Searching crystals that contain gallium for a target volume per atom

Which of 13 crystals that contain gallium has a volume per atom of 19.68 Å³, within 0.60 Å³? The volume per atom is calculated with PET-OMat-S in UPET 0.3.1, one candidate at a time. The mean atomic mass of each candidate is already known and is listed below.

| candidate | structure | mean atomic mass (u) |
|---|---|---|
| Ga8AuSb | C222 | 88 |
| Ga2AsP | Pm | 61 |
| Nb2GaAsS4 | P-3m1 | 57 |
| Al3Ga4InSb8 | Pm | 91 |
| TiGa6W | C2/m | 81 |
| Ga2In3As5 | R3m | 86 |
| Ga2In6Te7S | Amm2 | 110 |
| Ga3InN4 | P4/mmm | 48 |
| AlGa3Sb2P2 | Pmm2 | 68 |
| GaIn5P6 | Pm | 69 |
| GaAlP2 | P2/m | 40 |
| Ga3InAsN3 | P3m1 | 55 |
| Ga6AgAu | R-3m | 90 |

Since earlier results for crystals that contain gallium show a higher mean atomic mass mostly going with a larger volume per atom, the mean atomic mass is used to guide the choice.

1. Starting with AlGa3Sb2P2, the calculation gives 25.23 Å³.
2. The result is too high. Turning to a lower mean atomic mass, the next candidate is Ga3InN4 (48 u), which gives 10.74 Å³.
3. The last two results, joined by a straight line, point to a mean atomic mass of about 60 u. Running Ga2AsP (61 u), the nearest remaining, gives 22.29 Å³.
4. According to a straight line through the last two results, a mean atomic mass of about 58 u should meet the target. The closest of the remaining crystals is Nb2GaAsS4, with 57 u, which gives 19.95 Å³.

This crystal is the one that was looked for, and the search ends after four runs.